The aim is to find the share of Te replaced by S at which WTe2 (single layer) has a maximum zone-centre vibration frequency of 414.02 cm⁻¹, to within 5.00 cm⁻¹. The runs use PET-OMat-S in UPET 0.3.1. Only the settings 0, 33.3, 66.7, 83.3 and 100 % are available, so the search is limited to these values.

At 0 %, the first result is 241.90 cm⁻¹.
The value from the first run, made at the extreme setting, is too low. With only one direction left, we take 33.3 % next. The result is 382.55 cm⁻¹.
Right direction, but still short. Going on to 83.3 % gives 412.30 cm⁻¹.
The value lies within the tolerance of the target, so no further runs are needed.